Task: determine the pressure for which the product of resistivity and mean free path of TaPbSe2 (P-6m2) equals 18.099 ×10⁻¹⁶ Ω m² to within 0.030 ×10⁻¹⁶ Ω m², using PBEsol calculations in VASP. The runs are restricted to 0, 1, 2, 3 and 4 GPa, and no other settings are available.

Run 1 at 0 GPa: 18.408 ×10⁻¹⁶ Ω m². The first run, at the outermost setting, gave a value that is too high. With that, the search can only move in one direction. Next comes 1 GPa, with a result of 18.292 ×10⁻¹⁶ Ω m². A linear estimate from the last two runs puts the target near 2.7 GPa. We take the closest setting, 3 GPa, and obtain 17.918 ×10⁻¹⁶ Ω m². Linearly, the target would lie at about 2.0 GPa. The closest setting available is 2 GPa. It gives 18.098 ×10⁻¹⁶ Ω m². This is within the tolerance of the target, so the search ends here.